The runs below seek the strain along [010] under uniaxial stress at which TiTaVSi6 (P2) has a mean nearest-neighbour distance of 2.54 Å, within 0.01 Å. All of them were carried out with PET-MAD-S 1.6 in UPET. Runs can be carried out at 0, +1, +2 and +3 % and at no other settings.

A first calculation at 0 % returns 2.51 Å. The value so far was too low, and since stretching a crystal usually moves its atoms apart, the search moved to +2 %, which gave 2.54 Å. That result lies close enough to the target of 2.54 Å, and no further runs were needed.